### The biaxial strain in the (001) plane at which MgS (rock salt) reaches a target density

At which biaxial strain in the (001) plane does the density of MgS (rock salt) come to 2.59 g/cm³, within 0.01 g/cm³? We determine this with MACE-MPA-0 in MACE 0.3.16. Only the settings -1.5, 0, +1.5 and +3 % are open to calculation.

We start at 0 % and obtain 2.64 g/cm³. The value so far is too high. Since stretching a crystal usually lowers its density, the next run moves to +3 %, which gives 2.54 g/cm³. A linear estimate from the last two runs places the target near +1.5 %. We run at +1.5 %, the closest setting available, and obtain 2.59 g/cm³. The result of 2.59 g/cm³ at +1.5 % satisfies the target, and we end the search after three runs.